Calculations with rev-vdW-DF2 in CP2K were run one candidate at a time to find which of 13 crystals that contain germanium had a bulk modulus of 37.51 GPa, within 1.00 GPa. The table below gives the formation energy for each candidate, taken from calculations made earlier.

```
candidate          formation energy (eV/atom)
Sc3GaGe (Pm-3m)                         −0.16
Ge2Sn2TeSe3 (Pm)                        −0.30
Ge4Se3S (Pm)                            −0.34
Ge4Se3S (R3m)                           −0.35
Ge4TeSe2S (Pm)                          −0.27
HfTaGe2 (P4/mmm)                        −0.24
Au2Ge2Te5 (P-3m1)                       −0.11
Ge4SeS3 (R3m)                           −0.40
GeSb2Se4 (R3m)                          −0.25
GeSn (wurtzite)                          0.06
GeSnTeSe (R3m)                          −0.33
GeSeS (C2/m)                            −0.23
Ge2TeS (P4/mmm)                         −0.17
```

Earlier results for crystals that contain germanium showed that those with a higher formation energy mostly had a higher bulk modulus, and this guided the choice of candidates.

The calculation for the first candidate, GeSn, gave 43.83 GPa.

The result was above the target, and we moved to a lower formation energy with Au2Ge2Te5 (−0.11 eV/atom), which gave 61.73 GPa.

With Au2Ge2Te5, the result moved away from the target although the rule of thumb suggested otherwise, so the formation energy was not the only factor at work. The search continued. With the result too high, we chose GeSeS, whose formation energy of −0.23 eV/atom was lower. Its calculation gave 36.92 GPa.

This was the crystal we had been looking for, and the search ended there.